I tried to determine the shear strain between [1-100] and [11-20] at which Ta3W4 (R3) reaches a mean nearest-neighbour distance of 2.706 Å, allowing a deviation of 0.002 Å. All runs were done with EAM in LAMMPS. Only 0, +1.5, +3 and +4.5 % could be used as settings in my runs.

For a starting point I chose 0 %. This gave 2.748 Å. Since I had started at one end of the range and the result was too high, I could only move in one direction. I chose +1.5 % next, and it gave 2.739 Å.

Since the change was in the right direction but too small, I continued to +4.5 % and got 2.707 Å. The result is within the tolerance, which ended the search after three runs.